The aim is to find the biaxial strain in the (001) plane at which CrO3 (Ama2) has a band gap of 3.27 eV (tolerance 0.01 eV). Calculations were run with HSE06 in the unnamed code. Geometry relaxation was done separately with PBE+D3(BJ), and the resulting structures were used as they stood. The available settings are limited to -3.6, -2.4, -1.2 and 0 %.

The first run, at 0 %, gives 3.36 eV. The first run used a setting at one end of the available range, and its value was too high. Only settings on one side therefore remain, and the next is -2.4 %, which gives 3.30 eV.

On a straight-line estimate the target falls at about -3.6 %, so the next run is at the nearest setting, -3.6 %. It gives 3.27 eV. This is within the tolerance of the target, so the search ends here.